The question here is at which biaxial strain in the (001) plane the minimum optical phonon frequency of WSi2 (I4/mmm) reaches 186.5 cm⁻¹, within 0.4 cm⁻¹. We answer it with SevenNet-0 calculations in SevenNet. Keep in mind that runs are possible only at -0.5, 0, +0.5 and +1 %, and at no other setting.

Starting at 0 %, we get 192.4 cm⁻¹. That is too high, and from one run we can't tell which way to go. So we try +0.5 % as well, which gives 189.4 cm⁻¹. A straight line through the last two runs reaches the target at about +0.98 %. The nearest setting we can use is +1 %, and it gives 186.7 cm⁻¹. Close enough, so no further runs are needed.